## Required biaxial strain in its plane for a given mean nearest-neighbour distance of GaHgSeS (single layer)

The question is at which biaxial strain in its plane the mean nearest-neighbour distance of GaHgSeS (single layer) reaches 2.5222 Å, within 0.0010 Å. I answer it with PBE calculations in GPAW 26.7.0. Only the following settings can be run: -1, 0, +1 and +2 %.

The first run, at 0 %, gives 2.5253 Å. It is known that stretching a crystal usually moves its atoms apart. The value I have is too high, so I stepped to −1 % on the appropriate side and obtained 2.5200 Å. Conclusion: no available setting gives 2.5222 Å within tolerance. The results for −1 % and 0 %, which sit next to each other, fall on either side of it. −1 % comes closest with 2.5200 Å. Interpolating linearly between the two, I expect the target at about −0.6 %.